# The volume per atom of CrMo3CN3 (Pm) as a function of pressure

The study seeks the pressure at which CrMo3CN3 (Pm) has a volume per atom of 9.675 Å³, within 0.008 Å³. We run PBE in VASP to find it. Runs are available at 0, 1.5, 3 and 6 GPa and at no other setting.

A first calculation at 0 GPa gives 9.758 Å³. With the value too high, the study turns to the side that the physics favours, because pressure lowers the volume per atom. It runs 1.5 GPa and obtains 9.716 Å³. From the last two runs, a linear estimate puts the target at about 3.0 GPa. The run at 3 GPa, the nearest available setting, returns 9.674 Å³. This falls inside the tolerance, and no further run is needed.